Determination of the biaxial strain in the (110) plane at which Ta4N5 (I4/m) attains a given strain normal to the plane

For Ta4N5 (I4/m), the strain normal to the plane depends on the biaxial strain in the (110) plane. The aim is to find the setting that gives -0.574 % within a tolerance of 0.100 %, and PBEsol calculations in VASP 6.6.1 are used for this. The settings at which a calculation may be performed are restricted to -2, -1, +1 and +2 %.

The search is begun at -1 %, where 0.658 % is found. It is known that a crystal that is stretched in a plane usually gets thinner across it. With the current value too high, the setting is therefore moved to +2 %, and -1.209 % is obtained. A straight line through the last two runs reaches the target at about +1.0 %. The nearest available setting is +1 %, which gives -0.611 %. Since this lies within the tolerance, no further run is needed.